Wanted is the uniaxial strain along z at which the pressure of ZnS (zinc blende) comes to −0.27 GPa, give or take 0.10 GPa. The answer comes from calculations with PBE in the unnamed plane-wave code. Runs are possible only at -3, -2.5, -2, -1.5, -1, -0.5, +0.5, +1, +1.5, +2, +2.5 and +3 %.

At +2.5 %, the first calculation gives −1.63 GPa. So far the value is too low. It is known that stretching a crystal lowers the pressure in it. This points to +1 % as the next setting. The result is −0.67 GPa. By a straight line through the last two results, the target lies at about +0.37 %. The nearest setting available is +0.5 %. There the result is −0.34 GPa. This matches the target of −0.27 GPa within the tolerance. The search stops here.